Using PBE+D3(BJ) in GPAW 26.7.0, we search for the share of Se replaced by S at which the formation energy of BiSbTeSe2 (P2/m) equals -0.2793 eV/atom within 0.0010 eV/atom. Runs are possible only at 0, 25, 50, 75 and 100 %.

Starting at 25 % gives -0.2564 eV/atom. Too high. One point gives no direction, so the second run is at 75 %, giving -0.2721 eV/atom.

A straight line through the last two runs reaches the target at about 98 %. The nearest available setting, 100 %, gives -0.2788 eV/atom. This is close enough to the target, and the search ends after three runs.